We look for the strain along [001] under uniaxial stress at which the volume per atom of GaInAsP (Cm) reaches 23.795 Å³ within 0.020 Å³, and answer this with LDA calculations in CP2K. Calculations are possible at 0, +1, +2 and +3 % and at no intermediate or further settings.

The first run, at 0 %, gives 23.547 Å³.
The value so far is too low. Since stretching a crystal usually gives it more volume, the next run moves to +2 %, which gives 23.781 Å³.
The value falls within the tolerance, and the search concludes here.